Objective: find the pressure at which the lattice parameter c of TiTaMoC3 (P3m1) reaches 7.48 Å within 0.01 Å. Each run is a vdW-DF3-opt2 calculation in Quantum ESPRESSO 7.5. Runs are available only at the following settings: 0, 4, 8, 12 and 16 GPa.

Run 1, at 0 GPa: 7.57 Å.

Because pressure usually shortens the lattice parameters, and the value obtained so far is too high, the search moves to 4 GPa. This run gives 7.54 Å.

The last two results, joined by a straight line, put the target near 12.0 GPa. The run is made at 12 GPa, the closest available setting, and gives 7.48 Å.

This is within the tolerance, and the search ends.